Runs with PET-OMat-S in UPET are used to find the strain along [100] under uniaxial stress that brings the volume per atom of ZrHfSnPb3O9 (Pm) to 14.595 Å³, within 0.006 Å³. The choice is limited to -0.5, 0, +0.5 and +1 %, since runs are possible only there.

The search starts at 0 %, which gives 14.633 Å³. -0.5 % comes next and gives 14.595 Å³. It was chosen because the value so far is too high and stretching a crystal usually gives it more volume. That is close enough to 14.595 Å³. The search needed two runs in all.